The pressure required for the volume per atom of Si5Ge2C3 (R3m) to reach 12.597 Å³, within a tolerance of 0.050 Å³, is located by a series of PBEsol runs in VASP. Calculations were restricted to 0, 2.5, 5 and 10 GPa.

An initial run at 0 GPa yields 13.509 Å³. 2.5 GPa was tried next, because the value so far was too high and pressure lowers the volume per atom. It gave 13.251 Å³. A straight line through the last two runs reaches the target at about 8.8 GPa. The nearest available setting, 10 GPa, gives 12.606 Å³. The tolerance is therefore satisfied, and the search was completed after three runs.

The calculations described above are collected below, ordered as they were performed.

```
pressure (GPa),volume per atom (Å³)
0,13.509
2.5,13.251
10,12.606
```